To find which of 12 films with (010) faces reaches a density of states near the Fermi level of 0.84 states/eV per atom (within 0.03 states/eV per atom), I calculated candidates one after the other using revPBE in SIESTA.

Here is the mean nearest-neighbour distance for each candidate, taken from earlier calculations:

```
candidate,crystal structure,film,mean nearest-neighbour distance (Å)
Ti3Sn3Se2O10(010),–,"10 Å, Se at the surface",2.072
Ti3Sn3S2O10(010),–,"10 Å, S at the surface",2.056
Nb2W2MoSi(010),–,"9 Å, Si at the surface",2.696
TiVSi4(010),Amm2,5.2 Å,2.494
Nb2CoW2Mo(010),–,"9 Å, Co at the surface",2.667
NbWMo(010),–,"9 Å, Mo at the surface",2.738
TiMo(010),Cmmm,9.2 Å,2.701
TaNb2W2Mo(010),–,"9 Å, Ta at the surface",2.741
Cu2AgSn(010),P2_1/m,6.7 Å,2.723
Y2AlSi2Sn(010),C2/m,4.2 Å,2.693
TcO2(010),P2_1/c,4.8 Å,1.901
TiSi(010),Cmmm,10.3 Å,2.648
```

The guide here was a trend from earlier results for films with (010) faces, in which a larger mean nearest-neighbour distance mostly comes with a higher density of states near the Fermi level.

1. The first candidate was Ti3Sn3Se2O10(010), and its density of states near the Fermi level came out as 0.18 states/eV per atom.
2. That is too low, so the next candidate needed a larger mean nearest-neighbour distance: Y2AlSi2Sn(010), with 2.693 Å. It gave 0.48 states/eV per atom.
3. Too low, so I picked TaNb2W2Mo(010), whose mean nearest-neighbour distance of 2.741 Å is larger. Its result was 0.83 states/eV per atom.

This one fits, and the search ended after three runs.